Problem: which of 9 crystals of space group I-42m that contain sulfur has a band gap of 1.69 eV, within 0.07 eV? We calculate the band gap one candidate at a time, with PBEsol in VASP. The geometries used here come from an earlier relaxation with PBE. The table below gives the known mean atomic mass of every candidate.

```
candidate,mean atomic mass (u)
FeCu2GeS4,48.0
AlGaAg2S4,55.1
Ag3PS4,60.4
ZnGa2S4,47.6
Zr3HfS8,59.1
Li3PS4,22.5
TiCu4S4,47.8
Na3PS4,28.5
K3PS4,34.6
```

We can use a trend found in earlier results for crystals of space group I-42m that contain sulfur. In these crystals, the band gap is mostly smaller where the mean atomic mass is higher. That guides our choice.

A first calculation for K3PS4 yields a band gap of 2.52 eV. The last result lies above the target. We pick ZnGa2S4, since its mean atomic mass of 47.6 u is higher. Its result is 1.71 eV. This is within the tolerance. So this crystal is the one we were looking for.